Screening crystals of four elements for a target mean nearest-neighbour distance

Aim: among 14 crystals of four elements, find one with a mean nearest-neighbour distance of 2.135 Å, within 0.020 Å. Candidates are calculated one by one with r2SCAN in the unnamed code.

Known in advance for all candidates: the mean atomic mass.

| candidate | structure | mean atomic mass (u) |
|---|---|---|
| NiPt5SiGe3 | Amm2 | 128 |
| Zn2CdTe2O | Cm | 86 |
| Sr2ZrNbO6 | I4/m | 46 |
| Hf2TiCN2 | P-3m1 | 74 |
| NbMo3C2N2 | P3m1 | 54 |
| LaNiBP | P4/nmm | 60 |
| ScZrTaO6 | P4_2nm | 46 |
| Hf3TaSiGe | Ama2 | 136 |
| Cd2HgSe2S | P3m1 | 103 |
| Ba2CaTi3O9 | P-3m1 | 40 |
| ZrV2CN2 | Imm2 | 39 |
| Cd2AgCCl | Imma | 76 |
| AlCuSnAs2 | Pmmm | 72 |
| ZrW2MoN2 | Amm2 | 97 |

Earlier results for crystals of four elements show that a higher mean atomic mass mostly goes with a larger mean nearest-neighbour distance. This guides the choice of the next candidate. Starting with AlCuSnAs2, the mean nearest-neighbour distance comes out as 2.603 Å. The result is too high. The next candidate is ZrV2CN2, with a lower mean atomic mass of 39 u. It gives 2.064 Å. A higher mean atomic mass should raise the result. Candidate Sr2ZrNbO6 (46 u) gives 2.153 Å. Search complete after three runs: Sr2ZrNbO6, with 2.153 Å.